Let's find a crystal among 8 crystals that contain gallium whose bulk modulus is 80.16 GPa, within 2.00 GPa. We run SevenNet 0.13.0 with SevenNet-0+D3(BJ) on one candidate at a time. Each candidate's mean nearest-neighbour distance is already known from earlier calculations, and the table collects them:

```json
[
  {"candidate": "Ga4SiSnO10 (Amm2)", "mean nearest-neighbour distance (Å)": 1.8801},
  {"candidate": "GaIn4P5 (R3m)", "mean nearest-neighbour distance (Å)": 2.4890},
  {"candidate": "AlGa3In2Sb6 (P3m1)", "mean nearest-neighbour distance (Å)": 2.6893},
  {"candidate": "AlGa4P5 (R3m)", "mean nearest-neighbour distance (Å)": 2.3556},
  {"candidate": "Ga3InSe2S2 (Pm)", "mean nearest-neighbour distance (Å)": 2.4044},
  {"candidate": "Ga8As3P5 (Pm)", "mean nearest-neighbour distance (Å)": 2.3728},
  {"candidate": "Ga3InSe4 (Cm)", "mean nearest-neighbour distance (Å)": 2.4891},
  {"candidate": "ZnAlGaSiAs4 (I-4)", "mean nearest-neighbour distance (Å)": 2.4045}
]
```

Among crystals that contain gallium, earlier results show that a larger mean nearest-neighbour distance mostly comes with a lower bulk modulus. This guides which candidate we try next. First up is ZnAlGaSiAs4, with a bulk modulus of 67.16 GPa. With the value below the target, Ga8As3P5 is tried next for its smaller mean nearest-neighbour distance of 2.3728 Å. The result is 74.74 GPa. This is below the target. The next crystal is AlGa4P5, whose mean nearest-neighbour distance of 2.3556 Å is smaller. It gives 79.85 GPa. That matches the target of 80.16 GPa, and we can stop after three runs.